We search 10 crystals of space group P4/mmm that contain bromine for a volume per atom of 39.56 Å³, within 0.60 Å³, calculating one candidate at a time with PBEsol in SIESTA.

We already know the mean atomic mass of every candidate, as the table shows.

| candidate | mean atomic mass (u) |
|---|---|
| K2PdBr4 | 72.0 |
| RbAg3IBrCl2 | 85.8 |
| TaBrO2 | 73.2 |
| Mg2SnPBr3 | 62.6 |
| Y2PBr3 | 74.7 |
| NaSnHBr2 | 60.5 |
| CsSnIBr2 | 107.7 |
| Cs2AgBiBr6 | 106.2 |
| Cs3RbIBrCl2 | 95.2 |
| NaSnIBr2 | 85.7 |

Among crystals of space group P4/mmm that contain bromine, a higher mean atomic mass mostly goes with a larger volume per atom, according to earlier results. This guides our next pick. First we calculate K2PdBr4, which gives a volume per atom of 32.60 Å³. Too low. A higher mean atomic mass should help, so we try NaSnIBr2 (85.7 u) and get 39.86 Å³. That value matches the target, 39.56 Å³, and the search ends after two runs.